Which of 11 crystals of space group Pmmm that contain boron has a density of states near the Fermi level of 0.150 states/eV per atom, within 0.010 states/eV per atom? To answer this, the density of states near the Fermi level is calculated for one candidate at a time with PBEsol in GPAW.

For each candidate, the mean nearest-neighbour distance is known from earlier calculations and is given here.

```
candidate  mean nearest-neighbour distance (Å)
TaMoB4                                    1.97
TiMoB4                                    1.95
Cr3GaB4                                   1.95
ZnSnB4                                    2.04
ZnPbB4                                    2.07
NbMoB4                                    1.97
ZrAlB4                                    1.98
HfMoB4                                    1.98
ZnGeB4                                    1.99
ZnInB4                                    2.02
VMoB4                                     1.93
```

Among crystals of space group Pmmm that contain boron, a larger mean nearest-neighbour distance has mostly gone with a lower density of states near the Fermi level in earlier results. The choice of candidate follows this.

1. The first candidate is ZnGeB4, with a calculated density of states near the Fermi level of 0.218 states/eV per atom.
2. Because the last result is too high, ZnInB4 is chosen next for its larger mean nearest-neighbour distance, 2.02 Å. It yields 0.151 states/eV per atom.

This crystal is therefore the one sought, and the search ends.